The target is a maximum zone-centre phonon frequency without LO shift of 89.59 cm⁻¹ for RbCl (CsCl type), to within 0.80 cm⁻¹. The setting varied is biaxial strain in the (111) plane, and each run uses PBE in Quantum ESPRESSO. Of all possible settings, only 0, +1, +2 and +3 % are covered by calculations.

At 0 %, the starting point, the result is 83.42 cm⁻¹.

Too low a value at the very first setting, which lies at one end of the range, leaves settings on one side only. Of these, +1 % is tried next and gives 89.37 cm⁻¹. With that, the result lies within the tolerance, and the search stops after two runs.